Which of 12 crystals that contain phosphorus has a Young's modulus of 267.52 GPa, within 7.00 GPa? The Young's modulus was calculated with PET-OMat-S+D3(BJ) in UPET 0.3.1, one candidate at a time.

Earlier calculations give the following values of volume per atom for the candidates.

```
candidate      structure  volume per atom (Å³)
Ga2In2SbP3          Cmm2                  24.9
Cs5SrCaP3          I-4m2                  37.6
Ga4InAs2P3            P1                  22.2
GaIn5P6            P-4m2                  24.6
Al2GaP3             P3m1                  20.2
GaIn2B3P3N3         P31m                  13.0
Al3SbAsP              Cm                  23.8
Cd4AsPCl2             P1                  28.3
B2PN                  Cm                   9.5
Al3Tl3Sb2AsP3       P31m                  27.1
Al2GaSbP2           P3m1                  22.9
GaIn4Sb2P3            Cm                  27.7
```

Earlier results for crystals that contain phosphorus show that those with a larger volume per atom mostly have a lower Young's modulus. This guides the choice of the next candidate.

The search begins with Al3SbAsP, which gives 93.41 GPa. Too low, so we looked for a smaller volume per atom. The choice is B2PN, whose volume per atom is 9.5 Å³, and the result is 264.09 GPa. That matches the target of 267.52 GPa, and the search ends with this crystal.